### Finding a chosen mean nearest-neighbour distance in one of the crystals that contain sulfur

Candidates: 11 crystals that contain sulfur. Wanted: a mean nearest-neighbour distance of 2.70 Å, tolerance 0.02 Å. The mean nearest-neighbour distance is computed candidate by candidate with PBE in VASP. Candidates and their known mean atomic mass:

```
candidate     structure  mean atomic mass (u)
Co2CS            Pmn2_1                    40
LiTi2SbS6            R3                    42
PrVSO2           P4/mmm                    51
LiMo6S8             R-3                    56
ZrPt2SnS8          C2/m                    71
InAuS              Cmme                   115
MnHgS2               Cm                    80
BaHfS3             P4mm                    82
LiZrCuS3           Cmcm                    43
CaPbS2           P4/mmm                    78
Ge4Sn2Te4SeS         Pm                    96
```

For crystals that contain sulfur, earlier results link mean atomic mass and mean nearest-neighbour distance. A higher mean atomic mass mostly means a larger mean nearest-neighbour distance. The next candidate is chosen on that basis.

1. LiMo6S8 is calculated first. It gives 2.43 Å.
2. The value is too low, so the search moves to a higher mean atomic mass. MnHgS2 has 80 u, and its result is 2.44 Å.
3. Too low. So the next pick has a higher mean atomic mass. Ge4Sn2Te4SeS, with 96 u, gives 2.82 Å.
4. Drawing a straight line through the last two results gives a mean atomic mass of about 91 u. BaHfS3, at 82 u, is the nearest candidate left. Its result is 2.70 Å.

Done. BaHfS3, with 2.70 Å. Total: four runs.